We search for the biaxial strain in the (10-10) plane that brings the band gap of Sr2IBr3 (P-6m2) to 4.107 eV within 0.010 eV, using HSE06@PBE in GPAW. We take the crystal structures as relaxed with LDA and do not relax them again. Runs are available at 0, +0.75, +1.5 and +2.25 % and at no other setting.

At 0 %, the first calculation yields 4.184 eV. With the first run at an end setting already too high, the search continues in the one direction left open. It tries +1.5 % and obtains 4.034 eV. From the last two runs, a linear estimate puts the target at about +0.77 %. The run at +0.75 %, the nearest available setting, returns 4.110 eV. The result lies within the tolerance, which ends the search after three runs.

The table below lists every run described above, in the order we carry them out.

\begin{tabular}{lr}
\hline
strain (\%) & band gap (eV) \\
\hline
0 & 4.184 \\
1.5 & 4.034 \\
0.75 & 4.110 \\
\hline
\end{tabular}